Which of 12 crystals of three elements has an effective electron mass of 0.422 mₑ, within 0.030 mₑ? The effective electron mass is calculated with rSCAN in VASP, one candidate at a time. Values of band gap, known from earlier calculations, are as follows for each candidate.

```
candidate              band gap (eV)
Al3InAs4 (R3m)                  1.38
Cd2HgF6 (P-3m1)                 2.52
ScInN2 (P-4m2)                  1.64
HfPtGe (half-Heusler)           1.29
Rb2PdC2 (P-3m1)                 1.69
ScIn2N3 (P3m1)                  1.03
ZnSiN2 (P3m1)                   1.21
HfSiC2 (P3m1)                   1.53
SrIn2Se4 (Cccm)                 2.20
InAlN2 (P3m1)                   1.41
GaAlSb2 (P-4m2)                 0.70
KTcO4 (I4_1/a)                  3.72
```

The choice is guided by a trend seen in earlier results for crystals of three elements: where the band gap is larger, the effective electron mass is mostly larger.

The calculation for ZnSiN2, the first candidate, gives an effective electron mass of 0.269 mₑ.

The value is too low. Moving to a larger band gap, we calculate Al3InAs4, whose band gap is 1.38 eV, and obtain 0.319 mₑ.

A candidate with a larger band gap should bring the value up. The next one is HfSiC2, whose band gap is 1.53 eV, and it gives 0.351 mₑ.

The result is below the target. The next candidate should have a larger band gap, and ScInN2 (band gap 1.64 eV) gives 0.280 mₑ.

With ScInN2, the value went in the wrong direction. The band gap evidently does not decide the result on its own, and the search goes on. A candidate with a larger band gap should bring the value up. The next one is Rb2PdC2, whose band gap is 1.69 eV, and it gives 0.448 mₑ.

With a result this close to 0.422 mₑ, this crystal is the one looked for, and the search is complete.